# Finding the share of P replaced by Sb that gives InP (zinc blende) a target Debye temperature

This page tracks a search for the share of P replaced by Sb that brings the Debye temperature of InP (zinc blende) to 192.5 K within 5.0 K, with each run done in VASP 6.6.1 at the PBEsol level. Only the settings 0, 25, 50, 75 and 100 % are available for runs, so the search is limited to these.

A first run at 0 % comes out at 292.8 K. Since the extreme setting we began with gave a value that was too high, the search could only proceed in one direction. Running 25 % next gave 254.4 K. From a straight line through the previous two points, the target should lie at roughly 65 %. Running at the nearest setting, 75 %, gives 207.2 K. Fitting a straight line through the two most recent results gives about 91 %, and the nearest setting, 100 %, yields 190.7 K. This meets the tolerance, and the search is finished.

Here is the full list of runs from this page, kept in the order we ran them.

```
share replaced (%)  elastic Debye temperature (K)
0                                           292.8
25                                          254.4
75                                          207.2
100                                         190.7
```